To find out which biaxial strain in the (110) plane gives VAu4 (I4/m) a maximum atomic spin moment of 1.84 μB, within 0.01 μB, we carry out a series of PBE calculations in GPAW. Calculations are available only at the following settings: -2.4, -1.2, 0, +1.2 and +2.4 %.

We begin at -2.4 % and obtain 1.76 μB.
The opening run was placed at the edge of the range of settings. Its result fell short of the target, which leaves only the settings on one side to explore. Moving to 0 % gives 1.81 μB.
Drawing a straight line through the two most recent results, the target lies at roughly +1.4 %. At the nearest setting, +1.2 %, the result is 1.84 μB.
With that, the target is met within the tolerance, and the search ends.